This section searches for the biaxial strain in the (001) plane that gives BaZr2SnO6 (Pmm2) a minimum direct gap of 3.28 eV, with a tolerance of 0.01 eV. All runs use r2SCAN, as implemented in VASP. Calculations are available only at -1, -0.5, 0, +0.5 and +1 %.

The first run, at −1 %, gives 3.32 eV. With the extreme setting already giving too high a value, only settings in one direction are left to test. Next is −0.5 %, with a result of 3.30 eV. A linear estimate from the last two runs places the target near 0.00 %. The closest setting that can be run is 0 %, and it gives 3.28 eV. With this result inside the tolerance, the search is complete after three runs.